Selecting from crystals of space group P-6m2 by density

Among 16 crystals of space group P-6m2, one with a density of 4.681 g/cm³ (tolerance 0.300 g/cm³) is sought. Each candidate is calculated separately, PBE in the unnamed code. Each candidate's mean atomic mass is known in advance, as follows:

```json
[
  {"candidate": "HfNb3C2N2", "mean atomic mass (u)": 63.7},
  {"candidate": "Mg6GaSb", "mean atomic mass (u)": 42.2},
  {"candidate": "ZnIn2SiO6", "mean atomic mass (u)": 41.9},
  {"candidate": "Ca3TiAs2C", "mean atomic mass (u)": 47.1},
  {"candidate": "La2MoN2O2", "mean atomic mass (u)": 62.0},
  {"candidate": "TaNb2C3", "mean atomic mass (u)": 67.1},
  {"candidate": "NaAl2CuO4", "mean atomic mass (u)": 25.6},
  {"candidate": "CsBa2AsBr2", "mean atomic mass (u)": 107.0},
  {"candidate": "MgAl7", "mean atomic mass (u)": 26.6},
  {"candidate": "ZnIn2PbO6", "mean atomic mass (u)": 59.8},
  {"candidate": "YGaIn2O6", "mean atomic mass (u)": 48.4},
  {"candidate": "HfWN2", "mean atomic mass (u)": 97.6},
  {"candidate": "NbCrC2", "mean atomic mass (u)": 42.2},
  {"candidate": "Sc2InCuO4", "mean atomic mass (u)": 41.5},
  {"candidate": "La2BeSb2Se", "mean atomic mass (u)": 101.6},
  {"candidate": "Cr3Co3Ge2", "mean atomic mass (u)": 59.8}
]
```

In earlier results for crystals of space group P-6m2, mean atomic mass and density mostly rise together: a higher mean atomic mass goes with a higher density. The next candidate is chosen on that basis. The first candidate is ZnIn2PbO6. Its density comes out as 7.233 g/cm³. To bring the value down, Sc2InCuO4 is chosen for its lower mean atomic mass (41.5 u). Result: 4.971 g/cm³. This crystal meets the target within the tolerance. The search stops here.